Finding the biaxial strain in the (001) plane that gives BiSbTe3 (Pmc2_1) a chosen band gap

For BiSbTe3 (Pmc2_1), we need the biaxial strain in the (001) plane at which its band gap comes to 0.389 eV within 0.005 eV. We find it with PBE+D3(BJ) runs in GPAW with local orbitals. Runs can only be done at -0.8, 0, +0.8 and +1.6 %.

We start at 0 % and obtain 0.377 eV. The value is below the target. With only one point, the direction is unclear, so we try +1.6 % and get 0.406 eV.

Next, a linear estimate: about +0.66 %. The nearest available setting is +0.8 %, and it gives 0.392 eV. That is close enough to the target of 0.389 eV, and the search stops here.

The runs described above are listed below in the order they were made.

\begin{tabular}{lr}
\hline
strain (\%) & band gap (eV) \\
\hline
0 & 0.377 \\
1.6 & 0.406 \\
0.8 & 0.392 \\
\hline
\end{tabular}